Question: which of 9 crystals of space group Im-3 has a formation energy of -0.646 eV/atom, within 0.100 eV/atom? The formation energy is calculated with MACE-MPA-0 in MACE 0.3.16, one candidate at a time. We start from known values. Earlier calculations give the following volume per atom for the candidates:

```
candidate    volume per atom (Å³)
MnAl12                     15.746
CaCu3Sn4O12                11.705
CaCu3Ru4O12                10.534
Mg3Hf4SnO12                12.102
Al12W                      16.503
NbAl12                     16.902
LaFe4P12                   14.091
Hf4Zn3SnO12                12.170
LaOs4Sb12                  24.470
```

Earlier data on crystals of space group Im-3 help here. Those with a larger volume per atom tend to have a higher formation energy. So the volume per atom points to the next candidate. For Al12W, the first candidate, the calculation gives -0.084 eV/atom. Since the result is too high, the next candidate has a smaller volume per atom. This is MnAl12, with 15.746 Å³. Its result: -0.102 eV/atom. The last result is too high. So a crystal with a smaller volume per atom is next: LaFe4P12, with 14.091 Å³. It gives -0.617 eV/atom. This is the crystal that was sought.